For CdSnBiSb (R3m), we search for the biaxial strain in the (0001) plane that gives a mean nearest-neighbour distance of 2.8061 Å, within 0.0020 Å. Each run uses PBEsol in VASP. We pick the answer from -0.75, 0, +0.75 and +1.5 %, because those are the only settings we can run.

At 0 %, the first calculation yields 2.8171 Å. With the value too high, we turn to −0.75 %, because stretching a crystal usually moves its atoms apart. This run gives 2.8065 Å. The result falls within the tolerance, and we stop after two runs.